Search over pressure for a target lattice parameter b of Zr2Hf2SeS7 (Cm)

Runs with SG4 in VASP were carried out on Zr2Hf2SeS7 (Cm) to find the pressure that gives a lattice parameter b of 6.9610 Å, within 0.0200 Å. The choice of setting is confined to 0, 2, 4 and 8 GPa, as runs cannot be performed anywhere else.

A first run was made at 0 GPa, giving 7.3228 Å. It is known that pressure usually shortens the lattice parameters. As the current value is too high, 2 GPa is chosen for the next run, and a value of 7.2132 Å is obtained. Drawing a straight line through the last two results gives about 6.6 GPa for the target. At 8 GPa, the nearest setting available, 6.9622 Å was found. A value of 6.9622 Å, obtained at 8 GPa, meets the target of 6.9610 Å, so no further runs were needed after three runs.

All completed runs are given in the following table, listed in the order in which they were made.

```
pressure (GPa)   b (Å)
0               7.3228
2               7.2132
8               6.9622
```